## Volume per atom across crystals that contain aluminium: search for a target value

Which of 13 crystals that contain aluminium has a volume per atom of 15.7 Å³, within 0.5 Å³? We calculate the volume per atom for one candidate at a time with PBE in VASP.

For all candidates, the mean atomic mass is available beforehand, as listed below.

| candidate | structure | mean atomic mass (u) |
|---|---|---|
| Al3Bi2O | P4mm | 86 |
| Li2AlO2 | R-3m | 15 |
| Al5InSb6 | C2 | 82 |
| Al2GaN3 | P-62m | 28 |
| Al2P3Te | P6/mmm | 46 |
| AlAs | Imm2 | 51 |
| Al3C2 | P-3m1 | 21 |
| AlB3P4 | P-4m2 | 23 |
| AlIn3N4 | Cmmm | 53 |
| AlP | zinc blende | 29 |
| Al3InAs4 | I-42m | 62 |
| Na3AlO3 | P-4m2 | 21 |
| Al4B3Sb | P1 | 33 |

Among crystals that contain aluminium, a higher mean atomic mass mostly goes with a larger volume per atom, according to earlier results. The search uses this to choose among the candidates.

The search begins with AlP. Its volume per atom comes out at 20.9 Å³. Too high, so we turn to Li2AlO2, whose mean atomic mass of 15 u is lower. It gives 10.5 Å³. Too low, so we turn to Al2GaN3, whose mean atomic mass of 28 u is higher. It gives 15.5 Å³. This crystal is the one the search looks for, so the search ends here.